# Finding the share of Zn replaced by Cd that sets the density of ZnO (wurtzite)

At which share of Zn replaced by Cd does the density of ZnO (wurtzite) reach 5.77 g/cm³, within 0.04 g/cm³? We answer this with r2SCAN+rVV10 calculations in the unnamed plane-wave code. The search is limited to 0, 33.3, 66.7 and 83.3 %. Runs at other settings are not possible.

We start at 66.7 %. The result is 6.50 g/cm³. The result is above the target. A single run cannot tell the direction, so the next one is at 83.3 %. It gives 6.57 g/cm³. The last step went the wrong way. We go to the other side, to 33.3 %, and get 6.21 g/cm³. Right direction, but too short. We continue to 0 % and get 5.77 g/cm³. The result meets the tolerance. We stop here.